### Tuning the density of MgZnO2 (P-4m2) by biaxial strain in the (100) plane

The aim was to find the biaxial strain in the (100) plane at which the density of MgZnO2 (P-4m2) came to 4.31 g/cm³, within 0.01 g/cm³. The runs used PBEsol in VASP 6.6.1. Only a fixed set of settings was available for the simulations: -2, -1, 0, +1 and +2 %.

The first run, at 0 %, gave 4.26 g/cm³. With the current value too low, the search drew on a basic fact: stretching a crystal usually lowers its density. Following it, the next run was made at −2 % and gave 4.36 g/cm³. According to a linear estimate from the last two points, the target lay at about −1.0 %. The run at −1 %, the nearest setting, gave 4.31 g/cm³. That was close enough to 4.31 g/cm³, and the search ended after three runs.